We look for a crystal among 11 crystals that contain tellurium whose Fermi velocity is 6.3 ×10⁵ m/s, to within 0.1 ×10⁵ m/s. Each candidate is calculated in turn, using r2SCAN in VASP 6.6.1. The geometries used here come from an earlier relaxation with PBE.

Each candidate's mean atomic mass is already known. The table below shows these values.

```
candidate  structure  mean atomic mass (u)
Cd2TeSe       P4/mmm                107.85
HgSnTeSe      P4/mmm                131.47
NiPtTe2        P-3m1                127.24
PtTeS           P3m1                118.25
ZnGeTe2         R-3m                 98.30
MnCuTe2        P-3m1                 93.42
Zr2TeN          Pmm2                 81.01
ZnTe       rock salt                 96.49
Hg2TeSe       P4/mmm                151.94
KTiTeO          Pmm2                 57.64
Zn2TeSe       P4/mmm                 84.33
```

For crystals that contain tellurium, earlier results link the mean atomic mass and the Fermi velocity. Where the mean atomic mass is higher, the Fermi velocity is mostly higher. This guides the selection.

1. First, Zn2TeSe is calculated. The result is 4.8 ×10⁵ m/s.
2. Too low, so we move to a higher mean atomic mass. The candidate is Cd2TeSe, at 107.85 u. The calculation yields 4.1 ×10⁵ m/s.
3. Against the trend, Cd2TeSe gives a result further from the target. The search goes on, with mean atomic mass as a guide but not a rule. With the value too low, Hg2TeSe follows, with a higher mean atomic mass of 151.94 u. It yields 6.3 ×10⁵ m/s.

This matches the target of 6.3 ×10⁵ m/s within the tolerance. It is the crystal that was sought.